The aim is to find the strain along [001] under uniaxial stress at which the band gap of PbTiO3 (P4mm) reaches 3.32 eV, within 0.01 eV. This is determined from HSE06 calculations in VASP 6.6.1. All structures had previously been relaxed with PBE. Results can be obtained for 0, +1.2, +2.4 and +3.6 %, and for no setting in between or beyond.

The initial run is at 0 %. It gives 3.23 eV. Starting from an extreme setting gave a value that is too low. That leaves settings on one side only, and the next run, with +1.2 %, gives 3.26 eV.

The linear estimate from the last two runs is about +3.6 %. The closest setting that can be run is +3.6 %, and it gives 3.32 eV. The result lies close enough to the target of 3.32 eV, so no further run is needed.